Target: mean nearest-neighbour distance of 1.9209 Å ± 0.0400 Å among 12 crystals of two elements. Candidates are calculated one by one with optB88-vdW in SIESTA 5.4.2. Known mean atomic mass of each candidate:

| candidate | mean atomic mass (u) |
|---|---|
| SiC (wurtzite) | 20 |
| FePt (P4/mmm) | 125 |
| BN (Fmm2) | 12 |
| ZrZn (CsCl type) | 78 |
| Al3Mo (I4/mmm) | 44 |
| PtSe2 (CdI2 type) | 118 |
| TaC (R3m) | 96 |
| IrTe2 (C2/m) | 149 |
| ZnO (wurtzite) | 41 |
| Bi3As (Cm) | 175 |
| CdF2 (fluorite) | 50 |
| AgRu (CsCl type) | 104 |

The choice of candidates follows a trend seen earlier for crystals of two elements. Those with a higher mean atomic mass mostly have a larger mean nearest-neighbour distance.

Starting with TaC: 2.0961 Å.

Above target. Next is ZrZn, with a lower mean atomic mass of 78 u: 2.8758 Å.

ZrZn does not follow the trend in mean atomic mass and moves away from the target. Proceeding with the remaining candidates. To bring the value down, BN is chosen for its lower mean atomic mass (12 u). Result: 1.4610 Å.

Linear estimate: target near mean atomic mass 33 u. ZnO, at 41 u, is closest among those left and gives 1.9906 Å.

The result is too high. Moving to a lower mean atomic mass, SiC at 20 u gives 1.9076 Å.

This crystal meets the target within the tolerance. The search stops here.